Setting the volume per atom of Sn4TeSe2S5 (Cm) through the share of Sn replaced by Hf

For Sn4TeSe2S5 (Cm), a volume per atom of 24.5 Å³ is wanted, within 0.1 Å³. The share of Sn replaced by Hf that gives it is found from PBE calculations in CP2K 2026.2. The runs are limited to 0, 25, 50, 75 and 100 %.

A first run at 50 % gives 26.1 Å³.
Too high a value is obtained. One run does not show the direction. A second run is therefore made at 100 %, with 24.5 Å³.
With this, the tolerance is met after two runs. No further runs are made.